Using PET-OMat-S+D3(BJ) in UPET, I vary the pressure until the density of MgZn4O5 (I-4m2) is 5.295 g/cm³ to within 0.010 g/cm³. For this, I am restricted to runs at 0, 2.5, 5 and 7.5 GPa.

Starting at 0 GPa, I get 5.028 g/cm³. So far the result is too low. I know that pressure raises the density, so the next setting to try was 2.5 GPa. It gave 5.120 g/cm³.

The linear estimate from the last two runs is about 7.3 GPa. I used 7.5 GPa, the closest setting, and got 5.291 g/cm³. That matches 5.295 g/cm³ within tolerance. Done.